## The pressure at which Y2InCu3O6 (C2/m) reaches a target mean nearest-neighbour distance

The question here is which pressure sets the mean nearest-neighbour distance of Y2InCu3O6 (C2/m) to 1.9029 Å, within 0.0020 Å, and we answer it with PET-MAD-S 1.6+D3(BJ) calculations in UPET. Only the settings 0, 4, 8 and 12 GPa are open to calculation.

We start at 0 GPa and obtain 1.9182 Å. So far the result is too high, and pressure usually brings the atoms closer together. The search therefore continues with 8 GPa and obtains 1.8903 Å. A straight line through the last two runs reaches the target at about 4.4 GPa. The nearest available setting is 4 GPa, and it gives 1.9031 Å. This lies within the tolerance of the target, so the search ends.